Using PBE+D3 in VASP, runs on Li2Se (antifluorite) are made at several values of share of Li replaced by Na until the band gap comes to 2.634 eV, within 0.050 eV. The geometries were not relaxed in these calculations but taken from an earlier relaxation with PBE. The accessible settings are limited to 0, 37.5, 50, 87.5 and 100 %, and the answer is therefore confined to these values.

At 0 %, the result was 2.979 eV. Because the first run was made at the extreme setting and its result was too high, the search can proceed in one direction only. The run at 37.5 % followed and gave 2.658 eV. This result falls within the accepted tolerance around the target of 2.634 eV. No further setting was tested.